## Identifying a crystal with a prescribed density of states near the Fermi level among crystals of space group P3m1 that contain nitrogen

Which of 11 crystals of space group P3m1 that contain nitrogen has a density of states near the Fermi level of 0.59 states/eV per atom, within a tolerance of 0.02 states/eV per atom? To answer this, the density of states near the Fermi level of individual candidates is calculated in turn with vdW-DF-C09 in SIESTA 5.4.2.

The following table lists the known mean atomic mass of each candidate.

| candidate | mean atomic mass (u) |
|---|---|
| TaVN2 | 65.0 |
| InBSbN | 65.3 |
| AlGa3AsN3 | 44.1 |
| TaWN2 | 98.2 |
| AlGa3SbN3 | 50.0 |
| TaMoN2 | 76.2 |
| Al3PN2 | 23.3 |
| InPN2 | 43.5 |
| GaBPN | 31.4 |
| TaNbN2 | 75.5 |
| AlGa3PN3 | 38.6 |

In selecting candidates, use is made of the observation, based on earlier results for crystals of space group P3m1 that contain nitrogen, that a higher mean atomic mass is mostly associated with a higher density of states near the Fermi level. The calculation for TaVN2, taken first, gives 0.46 states/eV per atom. The result is below the target, which points to a crystal with a higher mean atomic mass. For TaNbN2, with a mean atomic mass of 75.5 u, the value obtained is 0.25 states/eV per atom. The result for TaNbN2 moved away from the target, contrary to the rule of thumb, which shows that the mean atomic mass is not the only factor. Since the result falls short of the target, the next candidate is chosen with a higher mean atomic mass. This is TaWN2, with a mean atomic mass of 98.2 u, and its calculation yields 0.61 states/eV per atom. The result matches the target of 0.59 states/eV per atom within the tolerance, so this crystal is identified as the one sought.